Searching among crystals that contain carbon for a target density

Among 8 crystals that contain carbon, we look for a density of 5.4 g/cm³, within 0.2 g/cm³, by computing one candidate at a time with PBEsol in the unnamed plane-wave code.

All candidates come with a known mean atomic mass, given in the following table.

```
candidate  structure  mean atomic mass (u)
ZrNb3C4         Cmmm                 52.25
TaV5CN5         P3m1                 43.14
Si5GeC6         P3m1                 23.76
Nb6Si2CO3         C2                 56.13
Ti4CN3         Pm-3m                 30.69
Ge5C            Imm2                 62.53
TaW2CN2         Amm2                 98.11
Si3CO8           R3m                 18.69
```

In earlier results for crystals that contain carbon, crystals with a higher mean atomic mass mostly show a higher density. The search relies on this trend. For Si5GeC6, the first candidate, the calculation gives 3.7 g/cm³. A higher mean atomic mass should raise the result, so we calculate Ti4CN3, with 30.69 u, and find 5.4 g/cm³. The crystal thus meets the target of 5.4 g/cm³, and no further candidate is needed.